Locating a prescribed band gap within crystals of space group P2

Which of 14 crystals of space group P2 has a band gap of 2.80 eV, within 0.20 eV? The band gap is calculated for one candidate at a time with r2SCAN in GPAW.

The candidates and their known mean atomic masses appear in the table.

| candidate | mean atomic mass (u) |
|---|---|
| HfSiO4 | 45 |
| MgZnMo2O8 | 34 |
| ZrSiO4 | 31 |
| TiSiO4 | 23 |
| AlW3Mo4 | 120 |
| ZrHf2NbO8 | 56 |
| ZrTiMoSi6 | 45 |
| LaYNb2O8 | 45 |
| ZrWSi4 | 65 |
| Si10GeSn5 | 59 |
| LaScTa2O8 | 56 |
| ScTa2InO8 | 54 |
| Hg6TeSe3S2 | 136 |
| In7Cu2Ag2Au | 112 |

Among crystals of space group P2, a higher mean atomic mass has in earlier results mostly gone together with a smaller band gap. The search draws on this tendency.

Starting with ZrWSi4, we obtain 0.00 eV. The next candidate, TiSiO4, has a lower mean atomic mass of 23 u, since the last result was too low. It gives 4.50 eV. A straight line through the last two results puts the target at a mean atomic mass of about 39 u. Among the remaining candidates, MgZnMo2O8 comes nearest with 34 u, and it gives 2.68 eV. The result falls within the tolerance around the target. This crystal is therefore the one looked for, found after three runs.